The question is which of 14 crystals that contain sulfur has a minimum direct gap of 2.030 eV, within 0.070 eV. The minimum direct gap is calculated with WC in GPAW, one candidate at a time. The crystal structures had been relaxed with PBEsol before these calculations.

Below is the mean atomic mass of each candidate, which is already known.

```
candidate,mean atomic mass (u)
Mg3Cd3SeS5 (P3m1),54.1
ZnHgPbS3 (P3m1),94.9
NbCu3S4 (P-43m),51.5
Mg3Te2S (P-3m1),60.0
Ag5PS4 (Cmc2_1),69.9
CsInS3 (P2_1/c),68.8
Ge3TeSeS (P3m1),76.1
MgCd2S3 (I-4m2),57.6
Zn2Cd2SeS3 (P3m1),66.3
Zn3Cd3SeS5 (P3m1),64.4
Cd4Te2SeS (Cm),102.0
CdSnPbS3 (P3m1),89.1
ScCdSbS (R3m),77.8
Ba2SrSO6 (Fm-3m),49.0
```

Earlier results for crystals that contain sulfur show that those with a higher mean atomic mass mostly have a smaller minimum direct gap. I used this to choose the candidates.

First candidate: Cd4Te2SeS, giving 0.374 eV.

The result is below the target, so I took Ag5PS4, with a lower mean atomic mass of 69.9 u. It gives 0.752 eV.

Too low. I moved to a lower mean atomic mass with Ba2SrSO6 (49.0 u), which gives 3.655 eV.

The linear estimate from the last two results is a mean atomic mass of about 60.7 u. The closest remaining candidate is Mg3Te2S, at 60.0 u, giving 1.147 eV.

A linear estimate through the last two results puts the mean atomic mass at about 56.1 u. The nearest remaining crystal, MgCd2S3 at 57.6 u, gives 1.603 eV.

That is too low, so the next candidate has a lower mean atomic mass: NbCu3S4, at 51.5 u. It gives 2.082 eV.

That meets the target of 2.030 eV, and the search stops after six runs.